## Identification of a crystal with a given shear modulus among crystals of space group P3m1 that contain nitrogen

Among 8 crystals of space group P3m1 that contain nitrogen, one is sought whose shear modulus equals 105.3 GPa to within 4.0 GPa. Candidates are calculated in turn with PET-OMat-S, using UPET 0.3.1.

Listed below is the formation energy of each candidate, as found in earlier calculations.

| candidate | formation energy (eV/atom) |
|---|---|
| AlBPN | -0.774 |
| Ga3P2N | -0.242 |
| Hf2NbCN2 | -1.374 |
| Hf2TiCN2 | -1.544 |
| ScInPN | -0.671 |
| Al3P2N | -0.607 |
| GaIn2AsN2 | 0.046 |
| B3P2N | -0.274 |

Within crystals of space group P3m1 that contain nitrogen, earlier calculations show that a lower shear modulus mostly accompanies a higher formation energy. Candidates are chosen with this in mind.

1. The first calculation concerns Hf2TiCN2, and the result is 161.2 GPa.
2. Being too high, this result points to a crystal with a higher formation energy. The choice falls on AlBPN (-0.774 eV/atom), which yields 102.6 GPa.

Since this result is within the tolerance, the crystal in question is the one looked for.